The aim is to find, among 15 crystals of space group R3m that contain germanium, a crystal whose effective hole mass is 0.72 mₑ, to within 0.07 mₑ. Candidates are calculated one after the other using PBE in VASP. Earlier calculations already give the band gap for every candidate, as listed here.

```json
[
  {"candidate": "Ge4Te3Se", "band gap (eV)": 0.4},
  {"candidate": "Ge4TeSe3", "band gap (eV)": 0.3},
  {"candidate": "Ge4SnTe4S", "band gap (eV)": 0.6},
  {"candidate": "ZrSi4GeN8", "band gap (eV)": 1.4},
  {"candidate": "Ge3PbSe3S", "band gap (eV)": 0.5},
  {"candidate": "Ti2Pt2SiGe", "band gap (eV)": 0.9},
  {"candidate": "HfSi2GeO8", "band gap (eV)": 3.8},
  {"candidate": "TiGe2SnO6", "band gap (eV)": 1.4},
  {"candidate": "Si6GeC7", "band gap (eV)": 1.7},
  {"candidate": "CsGeCl3", "band gap (eV)": 2.1},
  {"candidate": "Si2Ge3", "band gap (eV)": 0.4},
  {"candidate": "HfSi4GeN8", "band gap (eV)": 1.5},
  {"candidate": "CsGeI3", "band gap (eV)": 1.0},
  {"candidate": "Si9Ge5", "band gap (eV)": 0.5},
  {"candidate": "GeSnTeSe", "band gap (eV)": 0.4}
]
```

The choice here is guided by earlier results for crystals of space group R3m that contain germanium, where a larger band gap has mostly come with a larger effective hole mass.

A first calculation for GeSnTeSe yields an effective hole mass of 0.17 mₑ.

To bring the value up, a crystal with a larger band gap is needed. ZrSi4GeN8, with a band gap of 1.4 eV, gives 0.71 mₑ.

So this is the crystal in question, and the search stops after two runs.